Sought: the thickness of a film with (11-20) faces at which B2PN (P3m1) has an electron affinity of 5.288 eV, within 0.070 eV. Calculated with PBEsol in GPAW. Runs are possible only at the following settings: 4.3, 5.8, 7.2 and 8.6 Å.

First run at 5.8 Å: 4.487 eV.

Too low. With one run the direction is unknown, so a second run is made at 7.2 Å: 3.986 eV.

The change was in the wrong direction. A run at 4.3 Å yields 5.304 eV.

This meets the target within the tolerance. The search ends after three runs.